Using MS2 in GPAW, I searched for the strain along [001] under uniaxial stress at which SiO2 (rutile) has a minimum direct gap of 5.96 eV, with a tolerance of 0.01 eV. Before these calculations, the structures were relaxed using a different method, PBEsol. The calculations were limited to the settings 0, +0.75, +1.5 and +2.25 %. Any answer therefore refers to one of these values rather than to a point in between.

At 0 %, the first calculation gives 6.05 eV. The first run used the setting at one end of the available range, and the value it gave was too high. This meant that only the settings on one side of it were left to try, so the next run used +0.75 %, which gave 5.95 eV. Since this is within the tolerance, the search stopped at this point, having taken two runs.